Which of 12 crystals that contain chromium has a formation energy of -1.1498 eV/atom, within 0.0600 eV/atom? To answer this, we run PBEsol calculations in SIESTA 5.4.2, one candidate at a time. The table below lists the volume per atom for each candidate, taken from earlier calculations.

| candidate | volume per atom (Å³) |
|---|---|
| ZrCrN2 (P-6) | 10.6 |
| CrW2MoO12 (Pmm2) | 13.6 |
| Cr3Co2O5 (R-3m) | 9.4 |
| Ta2CrC3 (P-3m1) | 10.2 |
| Cr2S3O3 (Cmmm) | 16.1 |
| ZrCrN2 (R-3m) | 10.1 |
| Cr2CuO3 (C2/m) | 10.0 |
| CrPtTe4 (P-3m1) | 25.0 |
| CrAlMo (I4mm) | 13.8 |
| CrFeTe2 (P-3m1) | 18.8 |
| NaCrWS4 (P2/m) | 19.2 |
| MnCrN2F2 (Cmm2) | 10.6 |

Earlier results for crystals that contain chromium show that those with a larger volume per atom mostly have a higher formation energy. I use this to guide the choice.

Our first calculation treats CrPtTe4 and gives a formation energy of -0.2462 eV/atom. To bring the result down, we look for a crystal with a smaller volume per atom. CrFeTe2, at 18.8 Å³, gives 0.1013 eV/atom. The rule of thumb fails for CrFeTe2, whose result lies further from the target. Clearly the volume per atom does not tell the whole story, and the search goes on. With the result above the target, we turn to a smaller volume per atom. The candidate Cr3Co2O5 has a volume per atom of 9.4 Å³ and gives -1.1371 eV/atom. The result falls within the tolerance, so this is the crystal the search is after.